# Mo4TeSe7 (Pm): biaxial strain in the (001) plane required for a given band gap

This search determined the biaxial strain in the (001) plane at which the band gap of Mo4TeSe7 (Pm) equalled 0.532 eV within 0.020 eV, using r2SCAN+rVV10 in VASP 6.6.1. The geometries used here came from an earlier relaxation with PBE+D3(BJ). The runs were restricted to the following settings: 0, +1.5, +3 and +4.5 %.

Starting at +1.5 %, the calculation returned 0.717 eV. Because the value was too high and the direction of change was not yet known, +3 % was tried next, with a result of 0.527 eV. This met the tolerance, and the search stopped after two runs.